**Searching crystals that contain hafnium for a target maximum zone-centre phonon frequency without LO shift**

Which of these 12 crystals that contain hafnium has a maximum zone-centre phonon frequency without LO shift of 307 cm⁻¹, give or take 20 cm⁻¹? We go through them one by one, computing the maximum zone-centre phonon frequency without LO shift with PET-OMat-S in UPET.

To start with, this is the bulk modulus of each candidate from earlier calculations:

```
candidate  structure  bulk modulus (GPa)
HfNiSi2       P4/mmm               134.0
Hf3RuN4         R-3m               265.9
HfC        rock salt               232.7
ZrHfZn6         I4mm                93.0
HfTi2CN2        Immm               247.0
Zr2HfWSi4         Pm               157.8
HfSiGe          F222               123.7
HfCoIrSi2       Cmme               195.4
HfNbWC3         P3m1               286.1
HfVN2         P4/mmm               239.0
HfCr2N3       I4/mmm               199.8
ScHfGaAu       F-43m               105.8
```

We lean on earlier results for crystals that contain hafnium here, which show that those with a higher bulk modulus mostly also have a higher maximum zone-centre phonon frequency without LO shift.

Beginning with Hf3RuN4, we get a maximum zone-centre phonon frequency without LO shift of 560 cm⁻¹. The value lies above the target. A crystal with a lower bulk modulus should help, so Zr2HfWSi4 (157.8 GPa) is next, giving 406 cm⁻¹. The result is too high, so a crystal with a lower bulk modulus comes next: ScHfGaAu, with a bulk modulus of 105.8 GPa. It gives 194 cm⁻¹. A straight line through the last two results puts the target at a bulk modulus of about 133.5 GPa. Among the candidates left, HfNiSi2 comes nearest with 134.0 GPa, and it gives 330 cm⁻¹. Drawing a straight line through the last two points, the target should sit near a bulk modulus of 129.2 GPa. The closest remaining candidate is HfSiGe, at 123.7 GPa, which gives 317 cm⁻¹. So the search stops here, since this crystal is the one we were after, found after five runs.